This search asks at which strain along the line at right angles to a shortest lattice vector under uniaxial stress the minimum direct gap of InS (single layer) reaches 1.83 eV, within 0.01 eV. LDA calculations in PySCF answer it. A prior relaxation with PBEsol provides the crystal structures for these calculations. The data set contains runs at 0, +0.8, +1.6 and +3.2 % only.

The search begins at 0 %, which gives 1.85 eV.

A value that is too high at the outermost setting leaves only one direction open. The search therefore tries +0.8 % next and obtains 1.79 eV. Between 0 % and +0.8 % the result passes the target of 1.83 eV, but both values stay outside the tolerance and no further setting is available. The best result is 1.85 eV, at 0 %. A straight line through the two results reaches the target at about +0.27 %.